Picking out one of the crystals that contain potassium by its minimum direct gap

This search asks which of 11 crystals that contain potassium reaches a minimum direct gap of 1.212 eV, within 0.070 eV. We use LDA in PySCF and calculate one candidate at a time. Before these calculations, the structures had been relaxed with another method, r2SCAN. The mean atomic mass is already known for every candidate and is listed in the table below.

| candidate | structure | mean atomic mass (u) |
|---|---|---|
| KYSn2O6 | Amm2 | 46.14 |
| KSnI2Br | Amm2 | 98.30 |
| K2SnI6 | P4/mnc | 106.48 |
| K2AgSbCl6 | Fm-3m | 52.05 |
| KInS2 | R-3m | 54.51 |
| KPbBr3 | cubic perovskite | 97.20 |
| KBiS2 | R-3m | 78.05 |
| K4HfCS6 | Imm2 | 44.94 |
| KCaI3 | P4/mbm | 91.98 |
| K3AuO | Pm-3m | 66.05 |
| K3TeF | Pm-3m | 52.78 |

Among crystals that contain potassium, earlier results show that the minimum direct gap is mostly smaller when the mean atomic mass is higher. This guided which candidate we tried.

We start with K2SnI6. Its minimum direct gap is 0.513 eV. We need to bring the value up, so the next crystal should have a lower mean atomic mass. We pick KCaI3 (91.98 u) and get 3.377 eV. The last two results define a straight line, which meets the target at a mean atomic mass of about 102.94 u. Of the remaining candidates, KSnI2Br with 98.30 u is nearest to this, and it gives 0.547 eV. From a linear estimate based on the last two results, a mean atomic mass of about 96.81 u should reach the target. The best match left is KPbBr3, at 97.20 u, which gives 1.379 eV. At this point the search comes to an end. The rule and the results so far call for a mean atomic mass between 97.20 u and 98.30 u, but every candidate still untried lies outside that range. The closest value obtained was 1.379 eV, for KPbBr3.